The 10 candidates are crystals of space group Pmn2_1 that contain silicon, and the aim is a shear modulus of 88.84 GPa within 2.00 GPa. Calculations use PET-OMAD-S in UPET 0.3.1, one candidate per run.

Known formation energy of the candidates, from previous calculations:

| candidate | formation energy (eV/atom) |
|---|---|
| SiGe2Pb | 0.185 |
| HfPtSi2 | -0.707 |
| Ru2SiGe | -0.461 |
| Si6GeSn4C | 0.297 |
| AgIrSi2 | -0.195 |
| Pt2SiGe | -0.623 |
| ZrHfSi2 | -0.965 |
| Sc2Ru2SiGe | -0.848 |
| Si2Ge3Sn | 0.048 |
| SiGe7 | 0.010 |

Among crystals of space group Pmn2_1 that contain silicon, a higher formation energy has mostly gone with a lower shear modulus in earlier results. The choice is guided by this.

First candidate: Pt2SiGe. Result: 59.35 GPa.

The result is too low, so a crystal with a lower formation energy is taken next: ZrHfSi2, with -0.965 eV/atom. It gives 88.44 GPa.

This crystal meets the target. The search was completed in two runs.